This example shows how to search 9 crystals that contain nitrogen for a Young's modulus of 54.5 GPa, to within 10.0 GPa, by calculating the Young's modulus of one candidate at a time with MACE-MPA-0 in MACE 0.3.16. From earlier calculations we already know the formation energy of each candidate:

\begin{tabular}{lrr}
\hline
candidate & structure & formation energy (eV/atom) \\
\hline
Sc2GaN3 & P-3m1 & -1.3206 \\
HfTiCN & P4mm & -1.3705 \\
Ge5SnN8 & R-3m & 0.0674 \\
Si2SnN4 & Pm & -0.6089 \\
Ti3Nb2N5 & I4/mmm & -1.4469 \\
TaNb5N6 & P3m1 & -0.7841 \\
Ga5AsP3N & R3m & -0.2935 \\
Mg2SiSnN4 & Ama2 & -0.7342 \\
In3AgSe2N2 & P-4m2 & -0.1004 \\
\hline
\end{tabular}

Earlier results for crystals that contain nitrogen show that those with a higher formation energy mostly have a lower Young's modulus. We use this to guide our choice.

The search starts with Sc2GaN3, for which we obtain 289.6 GPa. That is too high, so we pick a crystal with a higher formation energy: Ga5AsP3N, whose formation energy is −0.2935 eV/atom. It gives 89.5 GPa. Using a linear estimate from the last two results, the target should lie at a formation energy of about −0.1138 eV/atom. The nearest candidate left is In3AgSe2N2, at −0.1004 eV/atom, which gives 60.3 GPa. This is within the tolerance, so this crystal is the one we were looking for.